**Screening crystals of space group Amm2 that contain oxygen for a target volume per atom**

This brief searches 9 crystals of space group Amm2 that contain oxygen for a volume per atom of 16.6 Å³ within 0.2 Å³. Candidates are calculated one by one with PBEsol in VASP.

Each candidate's mean atomic mass is known in advance:

| candidate | mean atomic mass (u) |
|---|---|
| Ca2TiSnO6 | 34.27 |
| SnPbO3 | 74.78 |
| TaPb2BiO6 | 90.03 |
| Sr2TiSnO6 | 43.78 |
| Li8SnPbO8 | 28.30 |
| TaVSb2O10 | 45.39 |
| Li2NbVO6 | 25.37 |
| Ba2TiSnO6 | 53.72 |
| ZnAl4CdO8 | 29.55 |

Earlier results suggest that, within crystals of space group Amm2 that contain oxygen, the volume per atom is mostly larger where the mean atomic mass is higher. This informs the next choice. Starting with TaVSb2O10, the calculated volume per atom is 15.9 Å³. As the value is below the target, Ba2TiSnO6 is chosen next for its higher mean atomic mass of 53.72 u. It yields 13.6 Å³. Against the rule of thumb, Ba2TiSnO6 lands further from the target. The mean atomic mass alone does not decide the outcome, and the search goes on. As the value is below the target, TaPb2BiO6 is chosen next for its higher mean atomic mass of 90.03 u. It yields 16.6 Å³. The result is close enough to the target, and the search among crystals stops here.